Our question: at what pressure does the entropy at 298 K of Nb (bcc) reach 37.15 J/(K·mol of atoms), within 0.08 J/(K·mol of atoms)? We answer it with PET-OMAD-S calculations in UPET. The available settings are 0, 1.5, 3 and 6 GPa. No values in between can be computed here.

The first run is at 0 GPa. It gives 37.33 J/(K·mol of atoms).

We started at the extreme setting. The value was too high. So we can only move in one direction, and 3 GPa comes next. It gives 36.54 J/(K·mol of atoms).

Now the target is bracketed. It falls between the values at 0 GPa and 3 GPa. We run at 1.5 GPa, in between. The result is 36.94 J/(K·mol of atoms).

Neither 0 GPa nor 1.5 GPa works. They are neighbouring settings, and the target of 37.15 J/(K·mol of atoms) lies between their results, but outside the tolerance of each. The best we can offer is 0 GPa, with 37.33 J/(K·mol of atoms). A straight line between the two points crosses the target at about 0.7 GPa.